**Searching crystals of three elements for a given shear modulus**

The workflow calculates the shear modulus of 10 crystals of three elements, one at a time. It stops when a result lies within 3.0 GPa of 28.2 GPa. The calculations use PET-OMAD-S in UPET 0.3.1. The table below gives the known mean nearest-neighbour distance of each candidate. The values are taken from earlier calculations.

```
candidate  structure  mean nearest-neighbour distance (Å)
Cu8SbAs3        Amm2                                2.471
Sr4Te3Se       Pm-3m                                3.255
CsLiS         P4/nmm                                2.825
Cd4TeS3        P-43m                                2.573
Nb3CN            R3m                                2.167
NbWC            P3m1                                2.136
BeHgS2           R3m                                2.189
Mo6SiGe         Pm-3                                2.501
BaPdAs         P-6m2                                2.809
ZnPbTe2         R-3m                                2.948
```

Earlier results cover crystals of three elements. They show that a larger mean nearest-neighbour distance mostly comes with a lower shear modulus. The workflow uses this to pick candidates.

The first calculation is for NbWC. The shear modulus is 97.2 GPa. The value is too high. BaPdAs is calculated next, because its mean nearest-neighbour distance of 2.809 Å is larger. The result is 18.8 GPa. The target is higher than this result. The next choice is Cd4TeS3, whose mean nearest-neighbour distance is smaller, at 2.573 Å. It gives 15.8 GPa. Cd4TeS3 breaks the expected tendency. Its result is further from the target than before. The mean nearest-neighbour distance is therefore not the only factor. Since the value is too low, the next crystal needs a smaller mean nearest-neighbour distance. Cu8SbAs3 has a mean nearest-neighbour distance of 2.471 Å. Its calculated value is 28.6 GPa. Cu8SbAs3 gives 28.6 GPa. This meets the target of 28.2 GPa. The search took four runs.